Here we search among crystals. There are 10 point defects in crystals that contain germanium to choose from. We want a change in volume per atom of -1.03 % (within 0.10 %). Each calculation uses tblite 0.8.0 with GFN1-xTB and covers one candidate. Earlier calculations give the distance to the site's neighbours of each candidate. They are listed below.

```
candidate  crystal structure                                              defect  mean distance to neighbours (Å)
Si7Ge9                  P3m1                          As-doped, cell of 48 atoms                             2.53
Si5Ge2Sn3                R3m                                               20% P                             2.41
Si2Ge5Sn                 R3m                                              25% Sb                             2.74
Si5Ge3Sn2                R3m                                              20% Mn                             2.43
SiGe                   P-6m2  2.78% Al, +0.8% biaxial strain in the (0001) plane                             2.48
Si6GeSn                P-42m                           P-doped, cell of 32 atoms                             2.39
Si3Ge3SnC               Pmm2                          Bi-doped, cell of 32 atoms                             2.63
Si3GeSn2                P3m1                                            12.5% Bi                             2.71
Si3Ge2Sn                P3m1                          Al-doped, cell of 24 atoms                             2.50
SiGe5Sn2                P3m1                                              25% In                             2.68
```

In earlier results for point defects in crystals that contain germanium, distance to the site's neighbours and change in volume per atom mostly rise together. So we pick candidates by their distance to the site's neighbours. Our first calculation is for Si5Ge3Sn2 with 20% Mn. It gives -14.69 %. Since the value is too low, a crystal with a larger distance to the site's neighbours is chosen next. This is Si3GeSn2 with 12.5% Bi, with 2.71 Å, and it gives 0.79 %. A linear estimate from the last two results points to a distance to the site's neighbours near 2.68 Å. The closest remaining candidate is SiGe5Sn2 with 25% In, with 2.68 Å. Its result is -1.03 %. That is our crystal. In total we made three runs.